Searching over the pressure for a target mean nearest-neighbour distance in SrF2 (fluorite)

We look for the pressure that brings the mean nearest-neighbour distance of SrF2 (fluorite) to 2.4141 Å, with a tolerance of 0.0070 Å, using PBEsol calculations in GPAW 26.7.0. Calculations are possible at 0, 5, 10, 15 and 20 GPa, but not at any setting in between.

The first calculation is made at 20 GPa and gives 2.3514 Å.

The current value is too low, and pressure usually brings the atoms closer together. This points towards 10 GPa, where the result is 2.4093 Å. The target of 2.4141 Å is met within the tolerance, and the search ends here.